At which biaxial strain in the (110) plane does the band gap of Sr2TaGaO6 (Fm-3m) come to 4.057 eV, within 0.010 eV? I answered this with PBE calculations in CP2K 2026.2. The available settings are 0, +1, +2 and +3 %. No runs are possible between or beyond these values.

My first run was at +1 %. It gave 3.967 eV. The value is too low, and one run alone does not show the direction. A second run at +3 % gave 3.776 eV. The last two runs put the target at about +0.1 % on a straight line. At 0 %, the nearest available setting, I got 4.061 eV. Since this lies within the tolerance, no further runs were needed. The search took three runs in total.